The aim here is to find the biaxial strain in its plane at which the band gap of WTeSe (single layer) comes to 1.284 eV, within 0.040 eV. Each step is an r2SCAN calculation run in GPAW 26.7.0. Since calculations could be done at 0, +1.2, +2.4 and +4.8 % only, the question must be answered among these values.

We begin at 0 % and obtain 1.434 eV.

Starting from the end of the range gave a value that was too high. That leaves settings on one side only. With +2.4 % the result is 1.084 eV.

The linear estimate from the last two runs is about +1.0 %. The nearest setting we can use is +1.2 %, giving 1.296 eV.

This lies within the tolerance, so 1.284 eV counts as reached after three runs in total.